# Target substitution energy search across tin-doped crystals that contain phosphorus

This search covers 15 tin-doped crystals that contain phosphorus. The aim is a substitution energy of 1.358 eV, within 0.050 eV, calculated with PET-MAD-S 1.6 in UPET 0.3.1, one crystal after another.

The table lists the change in volume per atom of every candidate, taken from earlier calculations.

```
candidate    crystal structure                                                                defect  change in volume (%)
Al3Ga2P5                  Imm2                                            Sn-doped, cell of 30 atoms                  1.52
AlGaSbP             I2_12_12_1                                            Sn-doped, cell of 32 atoms                  1.49
Al2InAsP2                 Imm2                                            Sn-doped, cell of 30 atoms                  0.15
GaBAsP                     R3m  Sn-doped, −1.2% biaxial strain in the (0001) plane, cell of 28 atoms                  0.96
Al2AsP                     R3m                                            Sn-doped, cell of 28 atoms                  1.69
In3Sb2P                   P3m1                                            Sn-doped, cell of 24 atoms                  0.61
AlInSbP                    R3m                                            Sn-doped, cell of 28 atoms                 −0.48
Ga3AsP2                 Cmc2_1                                            Sn-doped, cell of 24 atoms                  2.28
Th4AsP3                  Im-3m                                            Sn-doped, cell of 32 atoms                  1.53
In2SbP                     R3m                                            Sn-doped, cell of 28 atoms                 −0.08
Al3GaAsP3                 Pmm2                                            Sn-doped, cell of 32 atoms                  1.49
Al4Ga2As5P                  Cm                                            Sn-doped, cell of 36 atoms                  1.60
Al3Ga3Sb2P4               Pmm2                                            Sn-doped, cell of 24 atoms                 −0.21
AlP                  NiAs type                                            Sn-doped, cell of 72 atoms                  0.84
In4SbAs2P                 P3m1                                            Sn-doped, cell of 32 atoms                  1.90
```

Earlier results for tin-doped crystals that contain phosphorus show that those with a larger change in volume per atom mostly have a higher substitution energy. This guides the choice of candidates.

The calculation for Sn-doped Al3Ga2P5, our first pick, gives 1.115 eV.

That is too low, so we move to a crystal with a larger change in volume per atom: Sn-doped Al2AsP, at 1.69 %. It gives 1.348 eV.

That settles it. This crystal is the one sought, found after two runs.